The question was at which biaxial strain in its plane the film height of In6Se5S (single layer) would reach 5.373 Å, within 0.010 Å, and we answered it with PBEsol calculations in GPAW 26.7.0. Only the settings -2.4, -1.2, 0, +1.2 and +2.4 % are admissible for the calculations.

Our first try was at +1.2 %, which came out at 5.322 Å. The value so far was too low. One point could not tell us the direction, so a second run at -1.2 % was needed, and it gave 5.420 Å. A straight line through the last two runs reached the target at about 0.0 %. The nearest setting available was 0 %, and it gave 5.372 Å. This result was close enough to the target of 5.373 Å, and the search ended after three runs.